Finding the strain along [11-20] under uniaxial stress that gives GaInN2 (P3m1) a chosen volume per atom

Question: at which strain along [11-20] under uniaxial stress does the volume per atom of GaInN2 (P3m1) reach 13.778 Å³, within 0.008 Å³? Calculations with MACE-MPA-0 in MACE answer it. Runs are possible only at the following settings: -1.5, -1, -0.5 and 0 %.

The search starts at 0 %, which gives 13.829 Å³. The result so far is too high. As stretching a crystal usually gives it more volume, the search moves to −1 %, which yields 13.755 Å³. A straight line through the last two runs reaches the target at about −0.69 %. The nearest available setting is −0.5 %, which gives 13.793 Å³. The target 13.778 Å³ lies between the results of the neighbouring settings −1 % and −0.5 %, yet both miss the tolerance. Closest: −0.5 %, giving 13.793 Å³. Linear interpolation puts the target at about −0.70 %.